### What biaxial strain in the (11-20) plane gives Al2PN (P3m1) the density we want?

The aim is to find the biaxial strain in the (11-20) plane that gives Al2PN (P3m1) a density of 2.713 g/cm³, within 0.007 g/cm³. This is worked out with a series of calculations using PBE in VASP. The possible settings are -2, -1, 0, +1 and +2 %. Runs at other values are not an option.

A first calculation at 0 % yields 2.694 g/cm³.

Physics gives a clear hint here, since stretching a crystal usually lowers its density. As the value so far is too low, the next step is -1 %, which yields 2.729 g/cm³. The search ends without a match. Settings -1 % and 0 % sit next to each other and bracket the target of 2.713 g/cm³, but both results miss it by more than the tolerance. Of the two, -1 % comes closer, with 2.729 g/cm³. Drawing a straight line between them puts the target at roughly -0.5 %.